I searched for the biaxial strain in the (001) plane at which the calculated mean nearest-neighbour distance of Hf2P3I3 (Pm) equals 2.5415 Å within 0.0006 Å. All runs used rev-vdW-DF2 in CP2K. Only a fixed set of settings could be run, namely -2, -1, 0, +1 and +2 %.

A first run at 0 % resulted in 2.5479 Å. The last result was too high, and because stretching a crystal usually moves its atoms apart, the following run used -2 %. It returned 2.5412 Å. With this value inside the tolerance, I ended the search, having made two runs.